# Screening crystals of space group P-62m for a target Debye temperature

Among 10 crystals of space group P-62m, one with a Debye temperature of 435.80 K, within 5.00 K, is sought. Calculations with PBEsol in the unnamed plane-wave code are run one candidate at a time.

The volume per atom of every candidate is known from earlier calculations. We list them below.

| candidate | volume per atom (Å³) |
|---|---|
| TaPdSi | 14.79 |
| Hf2NbMo3N6 | 10.56 |
| Zr3Al3Cu2Pd | 16.58 |
| Ca3Ag3AsP2 | 19.62 |
| YAgSi | 19.29 |
| HfTiSi | 16.77 |
| Ca6SeS5 | 23.16 |
| TiNbGe | 16.08 |
| NbPdSi | 14.86 |
| Zr6GeBi2 | 22.02 |

Earlier results for crystals of space group P-62m show a trend. Those with a larger volume per atom mostly have a lower Debye temperature. We use this to guide the choice.

NbPdSi is the first candidate. It gives 473.90 K. Too high. A crystal with a larger volume per atom is next. Zr3Al3Cu2Pd has 16.58 Å³ and gives 435.15 K. This crystal is the one we looked for. The search ends here.